We look among 11 crystals of space group Cm for one with a formation energy of -0.508 eV/atom, within 0.070 eV/atom. Each candidate is calculated separately with PBEsol in the unnamed plane-wave code. Previous calculations have already given the mean nearest-neighbour distance of all candidates, summarised below.

<table>
<tr><th>candidate</th><th>mean nearest-neighbour distance (Å)</th></tr>
<tr><td>In3Sn</td><td>2.8567</td></tr>
<tr><td>Al3GaIn2P6</td><td>2.3847</td></tr>
<tr><td>Al2In2PN3</td><td>2.0195</td></tr>
<tr><td>Co3Ni3As4P2</td><td>2.2376</td></tr>
<tr><td>ZnCd3Te2SeS</td><td>2.5212</td></tr>
<tr><td>CaZn3O4</td><td>1.9902</td></tr>
<tr><td>HfSnO4</td><td>1.9903</td></tr>
<tr><td>AlGaIn2AsP3</td><td>2.4173</td></tr>
<tr><td>TaCo3Cu2</td><td>2.4398</td></tr>
<tr><td>AlGa5P6</td><td>2.3563</td></tr>
<tr><td>Al5Ga3As4P4</td><td>2.3615</td></tr>
</table>

For crystals of space group Cm, earlier results suggest a simple rule: a larger mean nearest-neighbour distance usually means a higher formation energy. We let this rule steer the search. The first candidate is Al5Ga3As4P4, and its formation energy comes out as -0.230 eV/atom. That is too high, so the next candidate has a smaller mean nearest-neighbour distance: Co3Ni3As4P2, with 2.2376 Å. It gives -0.431 eV/atom. The value exceeds the target. Next is Al2In2PN3, with a smaller mean nearest-neighbour distance, namely 2.0195 Å. The calculation gives -0.450 eV/atom. This crystal matches the target of -0.508 eV/atom, and the search ends after three runs.